Here the mean nearest-neighbour distance of Al3Ga4P7 (R3m) should come out at 2.4207 Å, within 0.0006 Å. The unknown is the biaxial strain in the (0001) plane. We search for it with GFN1-xTB runs in tblite 0.8.0. Only a fixed set of settings is allowed: -1, 0, +1 and +2 %.

Run one, at 0 %, returns 2.4161 Å. So far the value is too low. Since stretching a crystal usually moves its atoms apart, the search moves to +2 %. The result is 2.4222 Å.

Somewhere between 0 % and +2 % the target is reached. The next run, at +1 %, gives 2.4206 Å. This is within the tolerance, so the search ends. Between the runs, interpolation gives about +1.06 % for exactly 2.4207 Å.